Finding the strain along [001] under uniaxial stress at which CsLaNb2O7 (P4/mmm) reaches a target volume per atom

The question addressed here is which strain along [001] under uniaxial stress brings the volume per atom of CsLaNb2O7 (P4/mmm) to 15.457 Å³, to within 0.010 Å³, and it is answered by a series of PBEsol calculations with GPAW. Within the present set of calculations, the setting can take only the values 0, +0.75, +1.5 and +2.25 %, and values in between are not accessible.

A first calculation at 0 % gives a value of 15.381 Å³. As the current result is too low and stretching a crystal usually gives it more volume, the search continues on the side this indicates, with +1.5 %. That run gives 15.528 Å³.

The linear estimate from the last two runs places the target at roughly +0.78 %, so the next run is made at +0.75 %, the nearest setting available. It gives 15.455 Å³. That is close enough to the target, so the search stops at this point, having taken three runs.